## Adjusting biaxial strain in the (001) plane to obtain a given density for FeB (Pnma)

Aim: the biaxial strain in the (001) plane that brings the density of FeB (Pnma) to 6.97 g/cm³, within 0.01 g/cm³. Method: PBE in GPAW. I can run the calculations only at the following settings: -1, 0, +1 and +2 %.

I begin with a run at 0 % and obtain 6.89 g/cm³. The result so far is too low. Since stretching a crystal usually lowers its density, I move to -1 %, which gives 6.97 g/cm³. This is close enough to 6.97 g/cm³, so no further run is needed.